## Ge2N2O (Imm2): share of Ge replaced by Si required for a target volume per atom

Calculations with PBE in CP2K 2026.2 serve to find the share of Ge replaced by Si at which the volume per atom of Ge2N2O (Imm2) equals 12.6 Å³ within 0.1 Å³. No settings other than 0, 25, 50, 75 and 100 % were accessible to the calculations.

Starting at 50 %, the result is 13.1 Å³.

Since the value is too high and one run leaves the direction open, the next run is at 75 %, giving 12.6 Å³.

With this value inside the tolerance, no further runs are needed.